### Finding the biaxial strain in its plane that gives AlPN2 (single layer) a chosen minimum direct gap

The question is which biaxial strain in its plane brings the minimum direct gap of AlPN2 (single layer) to 2.05 eV, within 0.03 eV. Calculations with PBE in PySCF answer it. The set of possible settings is limited to -0.8, 0, +0.8 and +1.6 %.

Starting at 0 % yields 2.11 eV. The result lies above the target. With one point, the trend is unknown. The next run, at −0.8 %, gives 2.26 eV.

The result moved away from the target. So the search turns to +1.6 %, on the opposite side. The result is 1.83 eV. Results at 0 % and +1.6 % enclose the target. The search moves to +0.8 %, which gives 1.96 eV. Settings 0 % and +0.8 % are neighbours. Their results enclose 2.05 eV. Neither is within the tolerance. The nearest result belongs to 0 %: 2.11 eV. A linear estimate gives about +0.32 %.